Which of the 13 crystals of space group Cmmm has a maximum zone-centre phonon frequency without LO shift of 671.20 cm⁻¹, within 20.00 cm⁻¹? We calculate the maximum zone-centre phonon frequency without LO shift of one candidate after another with PET-OMAD-S in UPET.

For reference, the table lists the volume per atom of each candidate, taken from earlier calculations.

| candidate | volume per atom (Å³) |
|---|---|
| ScAlIn2N4 | 11.240 |
| Al3Ni5 | 11.318 |
| NbSbSe4 | 26.228 |
| K6BrCl5 | 26.848 |
| TaRu3C4 | 9.985 |
| Ta3WS8 | 19.119 |
| Al3Rh2Ir | 13.184 |
| Al3Pd5 | 14.136 |
| Al3Pt5 | 14.378 |
| Hf4C3O | 12.056 |
| TlAsI4 | 41.065 |
| W2Te3O3 | 23.029 |
| TaMo3 | 15.843 |

For crystals of space group Cmmm, earlier results indicate that the volume per atom and the maximum zone-centre phonon frequency without LO shift mostly move in opposite directions, with a larger volume per atom going with a lower maximum zone-centre phonon frequency without LO shift. We let this guide the search.

We start with Al3Rh2Ir and obtain a maximum zone-centre phonon frequency without LO shift of 349.21 cm⁻¹.

Since the result is below the target, we turn to a crystal with a smaller volume per atom, namely TaRu3C4 (9.985 Å³). It gives 678.96 cm⁻¹.

We have therefore found the crystal in question and can stop here.